# Matching a target band gap within crystals of space group R-3

Which of 10 crystals of space group R-3 has a band gap of 3.94 eV, within 0.20 eV? The band gap is calculated for one candidate at a time with PBE in Quantum ESPRESSO 7.5. Before these calculations, the structures were relaxed with a different method, PBEsol.

The candidates and their known mean atomic mass are as follows:

```
candidate   mean atomic mass (u)
Sc3BiO6                       44
AlFeBi2O6                     60
KNbO3                         36
Pd3PtSe8                      96
TiMnO3                        30
Ba2TaBiO6                     76
KBrF6                         29
BaCu2Bi2O8                    62
PdPt3Se8                     110
IClO                          59
```

The choice is guided by a trend seen in earlier results for crystals of space group R-3: those with a higher mean atomic mass mostly show a smaller band gap.

First, AlFeBi2O6 is calculated. Its band gap is 0.81 eV. That is too low, so a crystal with a lower mean atomic mass comes next: TiMnO3, whose mean atomic mass is 30 u. It gives 1.17 eV. The result is below the target. The next candidate, KBrF6, has a lower mean atomic mass of 29 u and gives 3.94 eV. This crystal is the one that was looked for, so the search ends after three runs.